### How the biaxial strain in the (001) plane can be chosen to give La2Hg3Pt3 (Amm2) a required density

The task is to find the biaxial strain in the (001) plane at which La2Hg3Pt3 (Amm2) has a density of 13.30 g/cm³, allowing a deviation of 0.01 g/cm³. To do so, we perform calculations with r2SCAN in VASP. In the present case, a calculation can be run at -2.4, -1.6, -0.8 and 0 % only.

At -1.6 %, the calculated value is 13.26 g/cm³. The value so far is too low. We know that stretching a crystal usually lowers its density, so the next setting to try is -2.4 %. It gives 13.30 g/cm³. This is within the tolerance of the target, so the search ends here after two runs.